I looked for a crystal among 11 crystals that contain silicon whose density is 2.1 g/cm³, allowing 0.2 g/cm³ either way, using SevenNet-0 in SevenNet on one candidate at a time. I already have the mean atomic mass for all candidates, as follows.

```json
[
  {"candidate": "Zr3TiSi4 (Pm)", "mean atomic mass (u)": 54.2},
  {"candidate": "ZrSi3O8 (Fmm2)", "mean atomic mass (u)": 25.3},
  {"candidate": "ZrSi2C3 (P6_3mc)", "mean atomic mass (u)": 30.6},
  {"candidate": "ZrSi2 (Cmcm)", "mean atomic mass (u)": 49.1},
  {"candidate": "Co2PdSi6 (I4/mmm)", "mean atomic mass (u)": 43.6},
  {"candidate": "TaInSi2O8 (I-4m2)", "mean atomic mass (u)": 40.0},
  {"candidate": "Ni3Pd2PtIr2Si4 (Pm)", "mean atomic mass (u)": 90.1},
  {"candidate": "ZrTiSi2 (P2_1/m)", "mean atomic mass (u)": 48.8},
  {"candidate": "SiGeN2O (P1)", "mean atomic mass (u)": 28.9},
  {"candidate": "TiWSi (P-62m)", "mean atomic mass (u)": 86.6},
  {"candidate": "Si4GeSnC4 (R3m)", "mean atomic mass (u)": 35.2}
]
```

Among crystals that contain silicon, a higher mean atomic mass has mostly gone with a higher density in earlier results, so I let that guide which candidate to try.

1. Starting with ZrSi2, I obtain a density of 4.8 g/cm³.
2. Too high, so I move to a lower mean atomic mass and pick ZrSi3O8 (25.3 u). The result is 2.0 g/cm³.

I stopped here, since this crystal fits the target of 2.1 g/cm³.